The search covers 10 crystals of space group Imm2, looking for an estimated Vickers hardness of 5.36 GPa give or take 0.20 GPa. Each candidate is calculated in turn, with PBEsol in GPAW. The table lists the bulk modulus for each candidate, taken from earlier calculations.

| candidate | bulk modulus (GPa) |
|---|---|
| GaIn4Sb5 | 45 |
| AlB2Sb3 | 83 |
| InB2Sb2As | 85 |
| In5Sb2As3 | 51 |
| Al2InSb3 | 49 |
| SiSn | 61 |
| Al2InAs3 | 67 |
| Al2InP3 | 80 |
| AlB2As3 | 109 |
| Si3GeSn2 | 68 |

Earlier results for crystals of space group Imm2 show that those with a higher bulk modulus mostly have a higher estimated Vickers hardness. This guides the choice here, though the rule is drawn from crystals of space group Imm2 only.

Starting with Al2InSb3, the result is 3.97 GPa. Below the target, so the search moves to a higher bulk modulus. SiSn, with 61 GPa, gives 5.32 GPa. This is the crystal in question, and the search ends.